The minimum direct gap of crystals of three elements: a search for a set value

The task is to find a crystal with a minimum direct gap of 0.9 eV, within 0.1 eV. There are 14 crystals of three elements to choose from. We calculate them one by one with LDA in GPAW. The crystal structures were relaxed beforehand with r2SCAN+D3(BJ).

We start from the mean atomic mass, which is known for all candidates:

| candidate | structure | mean atomic mass (u) |
|---|---|---|
| ZrHfSe4 | C2/m | 97.60 |
| GaInO3 | Cmc2_1 | 46.51 |
| AlB7N8 | P-6m2 | 13.42 |
| AgNO2 | Imm2 | 38.47 |
| Bi2Te2S | Cm | 141.04 |
| Ga4TeSe3 | P-3m1 | 80.43 |
| Ga6Se5S | Cm | 70.44 |
| Ga6TeSe5 | Cm | 78.40 |
| ScB5N6 | P-62m | 15.25 |
| Mo2SeS3 | P2_1/m | 61.18 |
| Zr2HfS6 | P-3m1 | 61.48 |
| GaTlS2 | P3m1 | 84.56 |
| Sn2SeS3 | P2_1/m | 68.76 |
| BeBrCl | Ima2 | 41.46 |

The mean atomic mass helps us here. In earlier results for crystals of three elements, crystals with a higher mean atomic mass mostly had a smaller minimum direct gap.

We begin with AlB7N8 and obtain 2.6 eV. This is too high. So we pick a crystal with a higher mean atomic mass: Mo2SeS3, with 61.18 u. It gives 1.4 eV. The straight line through the last two results reaches the target at a mean atomic mass of about 81.08 u, and Ga4TeSe3 (80.43 u) is closest among those left. It gives 0.5 eV. A linear estimate through the two most recent results gives a mean atomic mass of about 71.87 u. Of the candidates still available, Ga6Se5S lies nearest at 70.44 u, and its result is 0.8 eV. This crystal meets the target of 0.9 eV. The search ends after four runs.